Target: a lattice parameter c of 4.316 Å for FeNi (C2), within 0.002 Å. The setting varied is share of Fe replaced by Co, and each run is carried out with r2SCAN in the unnamed plane-wave code. Only the settings 0, 5.56, 8.33 and 16.67 % are available for runs in this workflow.

Starting at 8.33 % gives a value of 4.328 Å. The result exceeds the target. To establish the direction, a further run is made at 0 %, returning 4.307 Å.

A straight line through the last two runs reaches the target at about 3.6 %. The nearest available setting is 5.56 %, which gives 4.316 Å. The result is close enough to 4.316 Å, and the search stops here after three runs.

For reference, the runs are tabulated below in the sequence in which they were made.

| share replaced (%) | c (Å) |
|---|---|
| 8.33 | 4.328 |
| 0 | 4.307 |
| 5.56 | 4.316 |